Goal: a defect formation energy of 7.52 eV, within 0.20 eV, among 10 point defects in crystals that contain rhenium. The defect formation energy comes from PET-OMAD-S calculations in UPET, one candidate at a time.

Earlier calculations already give the maximum shift of a host atom for every candidate. These values are collected in the following table.

| candidate | crystal structure | defect | max. shift of a host atom (Å) |
|---|---|---|---|
| HfReSi | P-62m | Hf vacancy, cell of 26 atoms | 0.20 |
| Ru3Re | P6_3/mmc | Re-on-Ru antisite, cell of 24 atoms | 0.01 |
| NbReSi4 | C2/m | Nb vacancy, cell of 35 atoms | 0.08 |
| NbReMoS6 | – | S vacancy (next to 2 Mo and 1 Nb), sheet, cell of 26 atoms | 0.07 |
| Re3MoTe4S4 | R3m | S-on-Re antisite, cell of 48 atoms | 0.23 |
| ReWO6 | P4/mmm | Re vacancy, cell of 31 atoms | 0.18 |
| TaReTe2S2 | Imm2 | S vacancy (next to 2 Re and 1 Ta), cell of 23 atoms | 0.09 |
| Re2C | P6_3/mmc | Re vacancy, cell of 23 atoms | 0.11 |
| Re | hcp | Re interstitial, cell of 49 atoms | 1.51 |
| ReW3 | Pm-3n | W vacancy, cell of 31 atoms | 0.14 |

The choice is guided by earlier results for point defects in crystals that contain rhenium. In these, crystals with a larger maximum shift of a host atom mostly also have a higher defect formation energy.

1. The calculation for the W vacancy in ReW3, the first candidate, gives 3.44 eV.
2. Since the value is too low, a larger maximum shift of a host atom is needed. The S-on-Re antisite in Re3MoTe4S4 has 0.23 Å and gives 2.69 eV.
3. The S-on-Re antisite in Re3MoTe4S4 does not follow the rule of thumb: its result moved away from the target. So maximum shift of a host atom is not the whole story. The search goes on. Since the value is too low, a larger maximum shift of a host atom is needed. The Re interstitial in Re has 1.51 Å and gives 7.59 eV.

That matches the target of 7.52 eV, and the search stops after three runs.